We search 12 crystals that contain magnesium for a Fermi velocity of 6.1 ×10⁵ m/s, within 0.4 ×10⁵ m/s, with one AM05 calculation in VASP 6.6.1 per candidate. From earlier calculations, the candidates have the following mean nearest-neighbour distances.

| candidate | structure | mean nearest-neighbour distance (Å) |
|---|---|---|
| MgAgSb | half-Heusler | 2.8035 |
| LiMgSb | half-Heusler | 2.7366 |
| MgCu | CsCl type | 2.7017 |
| Mg3Au | P-6m2 | 2.8707 |
| MgCuO2 | P-6m2 | 2.0179 |
| LiMgSn | half-Heusler | 2.7630 |
| MgAg | CsCl type | 2.8482 |
| MgPtSb | half-Heusler | 2.7153 |
| MgAuSb | half-Heusler | 2.7926 |
| MgCuSe2 | P3m1 | 2.4252 |
| MgInNi2 | Heusler | 2.6410 |
| MgIn | P4/mmm | 3.1446 |

For crystals that contain magnesium, earlier results indicate that the Fermi velocity is mostly higher where the mean nearest-neighbour distance is larger. This guides the choice.

First, MgCuSe2 is calculated, giving 3.4 ×10⁵ m/s. Being too low, the result calls for a larger mean nearest-neighbour distance. MgInNi2, with 2.6410 Å, gives 6.1 ×10⁵ m/s. This crystal matches the target of 6.1 ×10⁵ m/s within tolerance and is the one sought, found after two runs.